The question was which of 9 crystals of space group Pm would reach a transverse speed of sound of 3.246 km/s, to within 0.060 km/s. To answer it, the transverse speed of sound was calculated for one candidate after another with MACE-MPA-0, using MACE 0.3.16. For each candidate, the mean nearest-neighbour distance was known from earlier calculations. The values were as follows.

```json
[
  {"candidate": "Sc2Zn2AlGaO8", "mean nearest-neighbour distance (Å)": 1.959},
  {"candidate": "GaIn3SbAs2P", "mean nearest-neighbour distance (Å)": 2.572},
  {"candidate": "Mg2ZnCdO4", "mean nearest-neighbour distance (Å)": 2.010},
  {"candidate": "Zr3HfS8", "mean nearest-neighbour distance (Å)": 2.582},
  {"candidate": "Co3PdSi3Ge", "mean nearest-neighbour distance (Å)": 2.305},
  {"candidate": "ZnSiH2O4", "mean nearest-neighbour distance (Å)": 1.372},
  {"candidate": "MgZn4Cd3O8", "mean nearest-neighbour distance (Å)": 2.044},
  {"candidate": "ZrHfSi2", "mean nearest-neighbour distance (Å)": 2.578},
  {"candidate": "Ni4Si3Ge", "mean nearest-neighbour distance (Å)": 2.298}
]
```

Earlier results for crystals of space group Pm showed that those with a larger mean nearest-neighbour distance mostly had a lower transverse speed of sound, and this was used to guide the choice of candidates. The first calculation was for Zr3HfS8, and the result was 2.676 km/s. Because the result was too low, the search turned to a smaller mean nearest-neighbour distance. Ni4Si3Ge, with a mean nearest-neighbour distance of 2.298 Å, gave 3.284 km/s. This crystal was therefore the one sought, found after two runs.